This section searches for the strain along [010] under uniaxial stress that brings the minimum direct gap of CdSnO3 (C2/m) to 0.917 eV, to within 0.004 eV, using TPSS calculations in VASP. The crystal structures had been relaxed with r2SCAN before these calculations. Calculations can be run only at the settings -2.4, -1.2, 0, +1.2 and +2.4 %, so the answer has to be taken from among these values.

Starting at 0 %, the calculation gives 0.899 eV. The value is too low, but one run alone does not show the direction. A run at +2.4 % follows and gives 0.932 eV. Following a straight line through the last two runs, the target lies near +1.3 %. The next run uses +1.2 %, the nearest setting, and gives 0.917 eV. Since this falls within the tolerance, the search is complete after three runs.

Below, the same runs are summarized in a single table, ordered as they were carried out.

| strain (%) | minimum direct gap (eV) |
|---|---|
| 0 | 0.899 |
| 2.4 | 0.932 |
| 1.2 | 0.917 |